The search covers 10 films that contain sulfur. Its aim is an ionisation energy of 6.846 eV, within 0.060 eV. Each step is one calculation with PBE in Quantum ESPRESSO. Earlier calculations give the band gap of each candidate. The table lists these values.

| candidate | crystal structure | film | band gap (eV) |
|---|---|---|---|
| Zn4CdS5(100) | I-4m2 | 3.9 Å | 2.41 |
| Zn5Se4S(11-20) | R3m | 8.0 Å | 1.94 |
| Ca2Zn2SeS3(11-20) | P3m1 | 4.2 Å | 2.67 |
| Cd5HgS6(010) | Cm | 18.9 Å | 1.04 |
| Sn5Se3S2(11-20) | R-3m | 6.3 Å | 0.41 |
| Pb5TeS4(11-20) | R-3m | 4.3 Å | 1.67 |
| SnPb2TeS2(11-20) | P3m1 | 6.5 Å | 0.53 |
| Zr5S2O8(001) | – | 14 Å, S at the surface | 2.21 |
| WSBr(001) | F-43m | 15.1 Å | 0.58 |
| Ba2ScTaS6(11-20) | R-3 | 10.6 Å | 0.95 |

Among films that contain sulfur, a larger band gap mostly goes with a higher ionisation energy. This rule comes from earlier results. It is used to pick the next candidate. The search starts with Cd5HgS6(010). The result is 5.835 eV. The result falls short. Next comes Zr5S2O8(001), with a larger band gap of 2.21 eV. The calculation gives 6.847 eV. This result meets the target of 6.846 eV. The search ends with this crystal.